### Selecting from crystals of three elements by mean nearest-neighbour distance

The workflow calculates the mean nearest-neighbour distance of 12 crystals of three elements, one at a time. It stops when a result lies within 0.0400 Å of 2.6625 Å. The calculations use vdW-DF-C09 in SIESTA.

The mean atomic mass of every candidate is already known and is listed below.

```json
[
  {"candidate": "Zn2CdO3", "structure": "Cm", "mean atomic mass (u)": 48.5},
  {"candidate": "HfTiC", "structure": "R3m", "mean atomic mass (u)": 79.5},
  {"candidate": "GaCuSe2", "structure": "I-42d", "mean atomic mass (u)": 72.8},
  {"candidate": "HgPb2Se3", "structure": "Immm", "mean atomic mass (u)": 142.0},
  {"candidate": "CaPb3Se4", "structure": "Pm-3m", "mean atomic mass (u)": 122.2},
  {"candidate": "AgSbCl4", "structure": "P-1", "mean atomic mass (u)": 61.9},
  {"candidate": "LiH2N", "structure": "P4_2/ncm", "mean atomic mass (u)": 5.7},
  {"candidate": "LaTaO4", "structure": "P2/c", "mean atomic mass (u)": 64.0},
  {"candidate": "HfTeS", "structure": "P3m1", "mean atomic mass (u)": 112.7},
  {"candidate": "HfTiGe2", "structure": "Cmmm", "mean atomic mass (u)": 92.9},
  {"candidate": "AlGaSe5", "structure": "I-4", "mean atomic mass (u)": 70.2},
  {"candidate": "Al2Ge2S5", "structure": "P-3m1", "mean atomic mass (u)": 39.9}
]
```

Earlier results for crystals of three elements show that those with a higher mean atomic mass mostly have a larger mean nearest-neighbour distance. This guides the choice of candidates.

CaPb3Se4 is calculated first. It gives 3.0471 Å. This result is too high. The next candidate therefore has a lower mean atomic mass. It is HfTiC, with a mean atomic mass of 79.5 u. Its result is 2.1645 Å. Fitting a straight line to the last two results gives a mean atomic mass of about 103.6 u. Of the candidates left, HfTeS is closest, with 112.7 u. It yields 2.6517 Å. This is the crystal the search was looking for. It was found after three runs.